## Finding the biaxial strain in its plane at which GaIn3Se4 (single layer) reaches the wanted electron affinity

The task is to find the biaxial strain in its plane giving GaIn3Se4 (single layer) an electron affinity of 4.556 eV, to within 0.030 eV. Runs are done with PBEsol in VASP 6.6.1. At present, runs can be done only at 0, +1, +2 and +4 %.

The first run, at 0 %, gives 4.293 eV. Since the first run, at an extreme setting, came out too low, settings on only one side are left. Next: +2 %, giving 4.551 eV. This is close enough to the target, and the search ends after two runs.